We want a crystal with a band gap of 5.4 eV, to within 0.2 eV, from a list of 9 crystals of three elements. The calculations, with PBE in CP2K, go one candidate at a time. The atomic positions and cell shapes come from an earlier relaxation with r2SCAN, a different method from the one used for the values themselves. Each candidate comes with a known mean atomic mass, as listed here.

```
candidate  structure  mean atomic mass (u)
LiInO         P4_222                    46
ZrTa2Si6        C222                    69
TiSiO4        Cmc2_1                    23
Si3GeO8           C2                    24
MgHgBi        P4/nmm                   145
Hf3NbO8        Pm-3m                    63
HfSiC2           R3m                    58
Li2SiO3       Cmc2_1                    15
ScGa3O6           R3                    35
```

For crystals of three elements, earlier results suggest a useful rule: where the mean atomic mass is higher, the band gap is mostly smaller. This helps decide which candidate to try. For HfSiC2, tried first, the band gap is 1.3 eV. This is too low, so the next candidate should have a lower mean atomic mass: Li2SiO3, with 15 u. It gives 5.5 eV. This result is within the tolerance, and so this crystal is the answer to the search.